The question was at which biaxial strain in the (10-10) plane CdS (wurtzite) would have a strain normal to the plane of 1.10 %, to within 0.20 %. Calculations with PBEsol in SIESTA were used to answer it. Because runs were possible at -2, -1, +1 and +2 % only, the search was restricted to this set of settings.

The search began at −2 %, with a result of 2.34 %.

At this point the value was too high. From physics, a crystal that is stretched in a plane usually gets thinner across it. Following this, −1 % was run next and gave 1.19 %. This met the target of 1.10 % within the tolerance, so the search was complete.